The question is which biaxial strain in the (0001) plane gives WSe2 (P6_3/mmc) an in-plane stress of -4.211 GPa, within 0.600 GPa. It was answered by calculations with GFN1-xTB in tblite 0.8.0. Bear in mind that we can only look at -2.4, -1.2, +1.2 and +2.4 %, since those are the settings for which runs can be done here.

Starting from -1.2 %, the first result is -2.538 GPa. The value so far is too high. Since more stretching needs more tensile stress, the next setting to try is -2.4 %, which gives -5.294 GPa. The search ends without a match. Settings -2.4 % and -1.2 % sit next to each other and bracket the target of -4.211 GPa, yet both miss it by more than the tolerance. Of the two, -2.4 % comes closest at -5.294 GPa, and linear interpolation puts the target at roughly -1.9 %.